# Searching antimony-doped crystals for a given substitution energy

The substitution energy is to be 1.134 eV, within 0.100 eV, for one of 9 antimony-doped crystals. Candidates are calculated singly with r2SCAN+D3(BJ), using VASP 6.6.1. The candidates and their changes in volume per atom, as found in earlier calculations, are given in the table.

| candidate | crystal structure | defect | change in volume (%) |
|---|---|---|---|
| Ga2SeS | R3m | Sb-doped, cell of 28 atoms | 1.702 |
| ZrSnSeS3 | P3m1 | Sb-doped, cell of 24 atoms | 1.364 |
| WMoS4 | R3m | Sb-doped, cell of 24 atoms | 2.822 |
| VMoTe3Se | P3m1 | Sb-doped, cell of 24 atoms | -1.470 |
| W2Se3S | P3m1 | Sb-doped, cell of 24 atoms | 4.248 |
| Pt3Se5S | Cm | Sb-doped, cell of 27 atoms | -1.072 |
| SnTeS | P3m1 | Sb-doped, cell of 24 atoms | 1.118 |
| TaSe2 | P6_3/mmc | Sb-doped, cell of 24 atoms | 3.310 |
| GaIn3Te2Se2 | P3m1 | Sb-doped, cell of 32 atoms | -0.788 |

In earlier results for antimony-doped crystals, the change in volume per atom and substitution energy mostly rise together, a larger change in volume per atom going with a higher substitution energy. This shapes the choice. First, Sb-doped SnTeS: 0.507 eV. The value is too low. Moving to a larger change in volume per atom, Sb-doped Ga2SeS (1.702 %) gives 2.203 eV. Linearly, the target corresponds to a change in volume per atom of about 1.334 %. Among the remaining crystals, Sb-doped ZrSnSeS3, with 1.364 %, is nearest. It gives 1.897 eV. After three runs, the search ends without a match. The results and the guiding rule place the wanted change in volume per atom between 1.118 % and 1.364 %, but no remaining candidate lies within these bounds. Closest was Sb-doped SnTeS, with 0.507 eV.